**Finding the biaxial strain in the (0001) plane that gives AlBN2 (R3m) a chosen band gap**

We look for the biaxial strain in the (0001) plane that gives AlBN2 (R3m) a band gap of 4.557 eV, within 0.005 eV, using G0W0@PBE calculations in VASP 6.6.1. The atomic positions and cell shapes were taken from PBE relaxations done beforehand. The available runs cover -1, -0.5, 0, +0.5 and +1 % and nothing in between.

Starting from -0.5 %, the calculation gives 4.591 eV. That is too high, and a single run does not show which way to go, so a second run follows at +0.5 %. It gives 4.641 eV. The last two results, joined by a straight line, suggest about -1.18 %. At -1 %, the nearest setting on offer, the value is 4.558 eV. The value meets the target of 4.557 eV within the tolerance. The search is complete after three runs.